Goal: among 10 crystals that contain strontium, find one with a band gap of 3.711 eV within 0.050 eV. Each candidate is calculated in turn with SCAN+rVV10 using VASP 6.6.1.

From earlier calculations, each candidate has a known formation energy:

```
candidate	structure	formation energy (eV/atom)
SrMnSO6	P312	-2.0921
SrPbO2	Pmc2_1	-2.1422
Sr2TiPtO6	I4/m	-2.7370
SrCaTiPtO6	I-4	-2.7166
SrMnTeO6	P312	-2.1713
SrO	rock salt	-3.0904
Ba4SrO5	I4/m	-2.9134
SrMnWO6	P312	-2.6170
SrCaSn2O6	P4/mmm	-2.4706
Sr2TiTaNi2As4	C222	-0.8329
```

Guiding the choice is a trend from earlier results for crystals that contain strontium: those with a higher formation energy mostly have a smaller band gap.

1. Starting with SrMnWO6 gives 2.690 eV.
2. Too low. Turning to a lower formation energy, the next candidate is SrO (−3.0904 eV/atom), which gives 3.689 eV.

With a result matching 3.711 eV, this crystal is the one looked for. It took two runs.